# Which pressure gives SrZr2PbO6 (P4/mmm) the wanted mean nearest-neighbour distance

I looked for the pressure that gives SrZr2PbO6 (P4/mmm) a mean nearest-neighbour distance of 2.2075 Å, allowing 0.0030 Å either way. The calculations use PET-OMat-S in UPET. The available runs cover 0, 3, 6, 9 and 12 GPa and nothing in between.

The run at 0 GPa comes out at 2.2588 Å. With the value too high, I used what is known from physics: pressure usually brings the atoms closer together. That pointed me to 6 GPa, and the run gave 2.2315 Å. A straight line through the last two runs reaches the target at about 11.3 GPa. The nearest setting available is 12 GPa, which gives 2.2080 Å. That is within the tolerance, so I ended the search here after three runs.